Our aim was to tune the strain along [11-20] under uniaxial stress until the transverse strain of MgZn2Cd3O6 (P31m) came within 0.040 % of -0.252 %. All runs were done in the unnamed plane-wave code with PBEsol. The runs were limited to -1, -0.5, +0.5 and +1 %, so no other settings were available to us.

The run at +1 % comes out at -0.360 %. Since a crystal that is stretched in one direction usually shrinks across it and our value was too low, it made sense to try +0.5 % next. That run gave -0.180 %. In the end no setting worked. The settings +0.5 % and +1 % are neighbours, and -0.252 % falls between their results, yet both miss the tolerance. The nearest is +0.5 %, giving -0.180 %, and a linear interpolation puts the target at roughly +0.70 %.